The search is for a crystal among 8 point defects in crystals that contain arsenic whose substitution energy is 0.8 eV within 0.1 eV. Calculations with LDA in Quantum ESPRESSO 7.5 are done for one candidate at a time.

From earlier calculations, change in volume per atom is available for every candidate and is given in the table below.

| candidate | crystal structure | defect | change in volume (%) |
|---|---|---|---|
| Al4Ga2As5P | P3m1 | Te-doped, cell of 36 atoms | 2.00 |
| GaAl3As4 | R3m | Cd-doped, cell of 32 atoms | 0.91 |
| GaIn2AsP2 | P3m1 | Pb-doped, cell of 24 atoms | 3.61 |
| Al2AsP | P-4m2 | S-doped, cell of 32 atoms | -1.25 |
| Al2InAsN2 | I-4m2 | Zn-doped, cell of 30 atoms | -2.38 |
| AlGaIn2As4 | R3m | Hg-doped, cell of 32 atoms | 0.91 |
| GaIn5As3P3 | P3m1 | Sn-doped, cell of 48 atoms | 0.42 |
| Al2SbAs | R3m | Cd-doped, cell of 28 atoms | 0.73 |

Since earlier results for point defects in crystals that contain arsenic show that a higher substitution energy is mostly found together with a larger change in volume per atom, the candidates were chosen accordingly.

1. For Zn-doped Al2InAsN2, taken as the first candidate, -0.7 eV is obtained.
2. As the result is below the target, Cd-doped GaAl3As4 was chosen next for its larger change in volume per atom (0.91 %). This gives 1.5 eV.
3. The linear estimate based on the last two points gives a change in volume per atom of about -0.14 %. Among the candidates not yet calculated, Sn-doped GaIn5As3P3 is closest at 0.42 %. It gives 0.8 eV.

With the target of 0.8 eV matched within tolerance, the search ends at this crystal after three runs.